The question here is which share of Sn replaced by Ge sets the entropy at 298 K of HfNiSn (half-Heusler) to 33.10 J/(K·mol of atoms), within 0.10 J/(K·mol of atoms), and we answer it with PET-OMAD-S calculations in UPET. The available settings are 0, 25, 50, 75 and 100 %, and no others.

At 0 %, the first run yields 33.92 J/(K·mol of atoms). A first result above the target at the outermost setting leaves only one direction open. The search therefore turns to 25 % and finds 33.32 J/(K·mol of atoms). Continuing in the same direction, we calculate at 75 % and get 32.12 J/(K·mol of atoms). Between 25 % and 75 % the result passes the target, so we run at 50 % next. This gives 32.75 J/(K·mol of atoms). Neither 25 % nor 50 % gives a result within the tolerance, although the target of 33.10 J/(K·mol of atoms) lies between them and no setting exists in between. The nearest result belongs to 25 %, with 33.32 J/(K·mol of atoms), and a straight line through both results meets the target at approximately 35 %.